### Tuning TiSn3Te4S4 (C2/m) to a wanted mean nearest-neighbour distance by varying the share of Te replaced by Se

To find the share of Te replaced by Se that brings the mean nearest-neighbour distance of TiSn3Te4S4 (C2/m) to 2.5405 Å (within 0.0040 Å), I ran a series of PET-OMAD-S calculations with UPET. Only the following settings are available for the runs: 0, 25, 50, 75 and 100 %.

The run at 25 % is the starting point, and it yields 2.5977 Å. Too high, but a single run doesn't show the trend. A second run at 50 % gives 2.5770 Å. The linear estimate through the last two runs is about 94 %. Running the nearest setting, 100 %, gives 2.5413 Å. The result is within the tolerance around the target, which ends the search after three runs.